Finding the biaxial strain in the (0001) plane that gives ZnO (wurtzite) a target volume per atom

You vary the biaxial strain in the (0001) plane for ZnO (wurtzite) until its volume per atom comes to 11.736 Å³ within 0.009 Å³. The calculations run in VASP 6.6.1 with PBEsol. You can run the calculation only at -1.5, -1, -0.5 and 0 %.

At 0 %, the first calculation yields 11.859 Å³.

So far the result is too high. We know that stretching a crystal usually gives it more volume. This tells us which side to search, and the next run uses -1 %, which gives 11.739 Å³. That meets the target within the tolerance. The search ends here, after two runs.